Here we look for a crystal among 13 crystals that contain cobalt with a density of states near the Fermi level of 0.678 states/eV per atom, within 0.040 states/eV per atom, calculating the density of states near the Fermi level with PBEsol in FLEUR candidate by candidate. The crystal structures were relaxed with PBE before these calculations. For every candidate, the mean atomic mass is known in advance. Here it is:

<table>
<tr><th>candidate</th><th>structure</th><th>mean atomic mass (u)</th></tr>
<tr><td>CoRuSi4</td><td>R-3m</td><td>45</td></tr>
<tr><td>MnFe2Co2Ni</td><td>P4/mmm</td><td>57</td></tr>
<tr><td>AlCo2Ni</td><td>I4/mmm</td><td>51</td></tr>
<tr><td>Fe3Co2Pd</td><td>P4/mmm</td><td>65</td></tr>
<tr><td>MgCoO2</td><td>R-3m</td><td>29</td></tr>
<tr><td>TiCo2Bi</td><td>Heusler</td><td>94</td></tr>
<tr><td>TaCo3</td><td>Cu3Au type</td><td>89</td></tr>
<tr><td>Co2NiRuSi4</td><td>R-3m</td><td>49</td></tr>
<tr><td>AlCoCu2</td><td>P2/m</td><td>53</td></tr>
<tr><td>Al3Co4Si</td><td>R3</td><td>43</td></tr>
<tr><td>CoPdB</td><td>Fmmm</td><td>59</td></tr>
<tr><td>TiAl2Co</td><td>Heusler</td><td>40</td></tr>
<tr><td>CoNi6Pt</td><td>P4/mmm</td><td>76</td></tr>
</table>

Among crystals that contain cobalt, a higher mean atomic mass has mostly gone with a higher density of states near the Fermi level in earlier results. That is a useful guide for picking the next candidate. The search starts with MnFe2Co2Ni, which gives 0.946 states/eV per atom. That is above the target. Next comes Al3Co4Si, with a lower mean atomic mass of 43 u, and it gives 0.853 states/eV per atom. Too high. Moving to a lower mean atomic mass, the next choice is MgCoO2 (29 u), which yields 0.693 states/eV per atom. The result falls within the tolerance, so this crystal is the answer and no more candidates need checking.